### Films that contain magnesium: crystal with a given ionisation energy

Question: which of the 11 films that contain magnesium has an ionisation energy of 4.737 eV, within 0.200 eV? The ionisation energy is calculated with HSE06@PBE in GPAW, one candidate at a time. Before these calculations, the structures had been relaxed with PBE. The table lists the band gap of each candidate as obtained in earlier calculations.

```
candidate,crystal structure,film,band gap (eV)
LiMgP(10-10),P-62m,17.0 Å,1.143
CaMgGe(110),half-Heusler,14.4 Å,1.125
MgSiN2(11-20),P3m1,7.8 Å,2.976
MgF2(100),–,"9 Å, F at the surface",8.598
Sr2MgB2O6(100),C2/m,8.0 Å,4.771
MgPbSeS(11-20),R3m,8.1 Å,2.610
MgZn5O6(10-10),P31m,4.9 Å,3.570
Mg2CdHgTe4(010),Cm,4.7 Å,2.763
Mg2Ge(111),antifluorite,14.8 Å,0.858
MgHfN2(110),I-42d,8.6 Å,2.372
Mg2Zn2ClF7(100),–,"13 Å, Cl at the surface",2.817
```

In earlier results for films that contain magnesium, the ionisation energy is mostly higher where the band gap is larger. This is used to select among the candidates. First candidate: Sr2MgB2O6(100), with an ionisation energy of 5.740 eV. The result exceeds the target. Next: MgZn5O6(10-10), whose band gap is smaller (3.570 eV). Result: 7.628 eV. Against the rule of thumb, MgZn5O6(10-10) moved the result away from the target. Band gap alone does not decide, and the search goes on. Since the last result is too high, the next candidate has a smaller band gap: Mg2Ge(111), at 0.858 eV, giving 3.492 eV. The last two results, joined by a straight line, place the target near a band gap of 1.674 eV. LiMgP(10-10), with 1.143 eV, comes nearest and gives 4.286 eV. The result falls short of the target. Next: MgHfN2(110), whose band gap is larger (2.372 eV). Result: 4.710 eV. The target is 4.737 eV, and this crystal meets it. Total: five runs.